Goal: find the shear strain between [110] and [001] at which Sn (diamond) has a mean nearest-neighbour distance of 2.817 Å (±0.001 Å). All runs used r2SCAN in VASP. Runs are only available at 0, +2.25, +4.5 and +6.75 %.

At 0 % the result is 2.844 Å.

The value from the first run, at the edge of the available settings, is too high. That leaves one direction only, and +2.25 % gives 2.834 Å.

The last two runs, joined by a straight line, put the target near +6.1 %. The closest available, +6.75 %, gives 2.816 Å.

That is within the tolerance, so the search stops here.